**Selecting from crystals of space group I4_1/a by band gap**

Find which of 13 crystals of space group I4_1/a has a band gap within 0.20 eV of 2.46 eV. Each candidate is calculated in turn, using r2SCAN in GPAW.

Earlier calculations give the volume per atom of each candidate, listed below.

\begin{tabular}{lr}
\hline
candidate & volume per atom (Å³) \\
\hline
NaAlH4 & 11.108 \\
LiAlH4 & 8.824 \\
AuSb4 & 28.959 \\
AuSn4 & 26.104 \\
CaZnF4 & 12.664 \\
HfV2H4 & 8.155 \\
BaMoS4 & 28.761 \\
BiVO4 & 12.721 \\
BaMoSe4 & 32.598 \\
AgReO4 & 13.882 \\
HfGeO4 & 10.354 \\
Li4PH & 14.475 \\
BaMoO4 & 16.816 \\
\hline
\end{tabular}

We are guided by earlier results for crystals of space group I4_1/a: where the volume per atom is larger, the band gap is mostly smaller.

We begin with Li4PH, which gives 1.59 eV. Below target, so the next candidate has a smaller volume per atom. This is HfGeO4, at 10.354 Å³, giving 4.87 eV. A straight line through the last two results puts the target at a volume per atom of about 13.382 Å³. Of those left, AgReO4 is nearest (13.882 Å³) and gives 2.24 eV. From the last two results, a straight line places the target at about 13.587 Å³ in volume per atom. We take BiVO4 (12.721 Å³) and obtain 2.38 eV. That matches the target within the tolerance, and the search is complete after four runs.